Among 8 crystals of space group I4_1/amd, one with a band gap of 6.017 eV within 0.200 eV is sought. PBEsol calculations in CP2K, one candidate at a time. Before these calculations, all structures were relaxed with r2SCAN.

Known mean atomic mass of each candidate:

```
candidate  mean atomic mass (u)
LuPO4                        45
SrAg2O2                      67
HfO2                         70
CdCu2                        80
BaAg2O2                      77
Ta2CN                        97
CaAg2O2                      58
ScPO4                        23
```

Among crystals of space group I4_1/amd, those with a higher mean atomic mass have mostly had a smaller band gap in earlier results, which guides the search. For CdCu2, the first candidate, band gap is 0.000 eV. Since the target is undershot, the next candidate is LuPO4, whose mean atomic mass is lower at 45 u, and it returns 5.955 eV. Match found after two runs: this crystal meets 6.017 eV within tolerance.